The task is to find the pressure at which ZnCu (CsCl type) has a volume per atom of 11.87 Å³, give or take 0.03 Å³. We use PBEsol in Quantum ESPRESSO and try one setting after another. Only 0, 2.5, 5 and 10 GPa are available as settings for the runs, and any answer must be chosen from among them.

Our first calculation, at 0 GPa, yields 12.23 Å³.

With a value that is too high, we can use what physics tells us to pick the next setting. In this case pressure lowers the volume per atom, which points toward 2.5 GPa, and that setting gives 12.04 Å³.

Using a straight line through the last two points, we estimate that the target lies at about 4.7 GPa. The run at 5 GPa, the nearest available setting, yields 11.85 Å³.

That result is close enough to the target, 11.87 Å³, and the search ends after three runs.

All the runs from this walk-through are gathered in the next table, listed from first to last.

```
pressure (GPa)  volume per atom (Å³)
0                              12.23
2.5                            12.04
5                              11.85
```